Task: among 12 crystals that contain tellurium, find one with a formation energy of -0.186 eV/atom, within 0.020 eV/atom. Each candidate is calculated separately with PET-OMat-S+D3(BJ) in UPET. From earlier calculations, the mean nearest-neighbour distance is already known for each candidate:

| candidate | structure | mean nearest-neighbour distance (Å) |
|---|---|---|
| Sb4Te5Se | C2/m | 3.006 |
| ScAsTeSe2 | R3m | 2.716 |
| Bi3TeSe2 | P-3m1 | 2.971 |
| BiSbTe3 | C2/m | 3.048 |
| Cd3Te2Se | P3m1 | 2.736 |
| Ga8TeSe6S | Cm | 2.459 |
| BiSbTe2Se | Cm | 2.974 |
| ZnTe | zinc blende | 2.636 |
| Zn2TeSe | I-42d | 2.506 |
| Sb2Te2Se | R3m | 2.953 |
| MgCd2Te2Se | P3m1 | 2.697 |
| Mg6TeS5 | C2 | 2.460 |

Earlier results for crystals that contain tellurium show that those with a larger mean nearest-neighbour distance mostly have a higher formation energy, and this guides the choice. First, Mg6TeS5 is calculated, giving -1.368 eV/atom. The result is too low, so the search moves to a larger mean nearest-neighbour distance. For BiSbTe3, with 3.048 Å, the value is -0.174 eV/atom. The search among the candidates therefore ends with this crystal, whose result lies within the tolerance.